On the pressure required for a given mean nearest-neighbour distance of V3Ag (Cu3Au type)

The aim is to find the pressure at which the mean nearest-neighbour distance of V3Ag (Cu3Au type) equals 2.7085 Å, within a tolerance of 0.0020 Å. The calculations use r2SCAN in GPAW. The set of settings at which calculations were possible is limited to 0, 2.5, 5 and 7.5 GPa.

Calculated at 0 GPa, the value is 2.7319 Å.

The search has so far produced a value that is too high. As pressure usually brings the atoms closer together, the next run is made at 5 GPa, which returns 2.7080 Å. This lies within the tolerance around the target of 2.7085 Å, and the search ends after two runs.